## Search for the biaxial strain in the (11-20) plane that gives GaAlN2 (P3m1) a target minimum direct gap

At which biaxial strain in the (11-20) plane does GaAlN2 (P3m1) have a minimum direct gap of 3.288 eV? A deviation of up to 0.020 eV is accepted. The search uses LDA calculations run in SIESTA 5.4.2. No runs can be made at settings other than -1.5, -0.75, 0, +0.75 and +1.5 %.

At -0.75 %, the first run gives 3.248 eV. The value is too low. A single run cannot show the direction. So a second run is made at 0 %, giving 3.187 eV.

The last two results define a straight line. It meets the target near -1.24 %. The next run is at -1.5 %, the nearest available setting, and gives 3.300 eV. The condition is fulfilled. No further runs are needed.